The target is a volume per atom of 8.3 Å³ for C (diamond), with a tolerance of 0.7 Å³, and the setting to be varied is the share of C replaced by Si. The calculations are done with PBEsol in GPAW 26.7.0. The calculations are possible at the settings 0, 25, 62.5, 75 and 100 % and at no others.

The search begins at 62.5 %, where the result is 12.5 Å³.
Because the result is too high and a single run cannot reveal the direction to take, a further calculation follows at 0 %. It gives 5.6 Å³.
A linear estimate from the last two points puts the target at roughly 24 %. The next run is therefore made at 25 %, the nearest available setting, and gives 7.9 Å³.
The value now agrees with the target of 8.3 Å³ within the tolerance, and the search is complete after three runs.